Among 13 single layers, we look for an ionisation energy of 5.1 eV, give or take 0.1 eV. The candidates are calculated one after another using HSEsol in VASP. All calculations start from structures relaxed earlier with rev-vdW-DF2. Earlier work has given us the band gap for all candidates, shown in the following table.

| candidate | band gap (eV) |
|---|---|
| BAs | 1.180 |
| MgIn2Se4 | 1.569 |
| MoO3 | 2.866 |
| ScFeCl6 | 3.071 |
| SnTe | 0.819 |
| ZrSnS4 | 1.013 |
| CoCl2 | 3.818 |
| PbSb2Te4 | 1.089 |
| MnCl2 | 4.492 |
| GeSnSb4Te8 | 0.809 |
| PtSnSe4 | 1.481 |
| NiSnBr6 | 2.768 |
| WTe2 | 1.600 |

Earlier results give us a hint for single layers. Those whose band gap is larger mostly have an ionisation energy that is higher, so we pick candidates with that in mind.

For PbSb2Te4, the first candidate, we obtain 5.5 eV.

With the result above the target, the next choice is GeSnSb4Te8, which has a smaller band gap of 0.809 eV. Its result is 5.1 eV.

This is close enough, so the search ends with this crystal after two runs.